Among 10 crystals of space group R3 that contain oxygen, we look for a band gap of 5.07 eV, within 0.10 eV. Calculations with WC in SIESTA handle one candidate at a time. These calculations start from structures relaxed with PBE. For every candidate, the mean atomic mass is already known:

```json
[
  {"candidate": "Nb2Ag2Se3O3", "mean atomic mass (u)": 68.6},
  {"candidate": "ScAl3O6", "mean atomic mass (u)": 22.2},
  {"candidate": "Al3GaO6", "mean atomic mass (u)": 24.7},
  {"candidate": "ScIn3O6", "mean atomic mass (u)": 48.5},
  {"candidate": "MgTi2ZnO6", "mean atomic mass (u)": 28.1},
  {"candidate": "AlBi3O6", "mean atomic mass (u)": 75.0},
  {"candidate": "AlIn3O6", "mean atomic mass (u)": 46.7},
  {"candidate": "Li2TaNbO6", "mean atomic mass (u)": 38.4},
  {"candidate": "Al3BiO6", "mean atomic mass (u)": 38.6},
  {"candidate": "YCr2BiO6", "mean atomic mass (u)": 49.8}
]
```

Earlier results for crystals of space group R3 that contain oxygen show a pattern. Those with a higher mean atomic mass mostly have a smaller band gap. That helps steer the search.

The first candidate is AlIn3O6. Its band gap comes out at 1.43 eV. That is too low, so the next candidate should have a lower mean atomic mass. The choice is ScAl3O6, whose mean atomic mass is 22.2 u. It gives 5.04 eV. This crystal matches 5.07 eV closely enough. The search is over.